The aim is the biaxial strain in the (0001) plane giving GaSe (R3m) a band gap of 0.56 eV, within 0.04 eV, found by PBE+D3(BJ) calculations in VASP. The computed data cover only the settings -1.6, -0.8, 0, +0.8 and +1.6 %.

Initially, at 0 %, the value is 0.76 eV. The result exceeds the target, and a single run fixes no direction, so a trial at +0.8 % is made, giving 0.57 eV. This meets the target within the tolerance and concludes the search.